At which pressure does the band gap of MgH2O2 (P-3m1) reach 7.70 eV, within 0.03 eV? We answer this with G0W0@PBE calculations in VASP. All crystals entered the calculations in structures previously relaxed with r2SCAN+D3(BJ). Calculations can be done at 0, 1.5, 3 and 6 GPa only, which sets the resolution of the answer.

The search begins at 3 GPa, which gives 7.88 eV. This is too high, and one run does not show which way to go. A second run at 1.5 GPa gives 7.76 eV.

Going further in the same direction, the run at 0 GPa gives 7.62 eV. Neither 0 GPa nor 1.5 GPa meets the tolerance, although the target of 7.70 eV lies between their results and the two settings are neighbours. The closest result is 7.76 eV, from 1.5 GPa. Drawing a straight line between both results gives about 0.9 GPa for the target.